We look for the pressure at which KLiNb2O6 (R32) has a lattice parameter c of 13.82 Å. A difference of 0.02 Å is allowed. The runs use SevenNet-0 in SevenNet. Only a fixed set of settings can be used. These are 0, 4, 8 and 16 GPa.

Our first calculation is at 0 GPa. It yields 14.01 Å.

The last run gives a value that is too high. The next setting follows from the fact that pressure usually shortens the lattice parameters. It is 8 GPa, and it gives 13.82 Å. The result lies within the tolerance of the target value. We stop.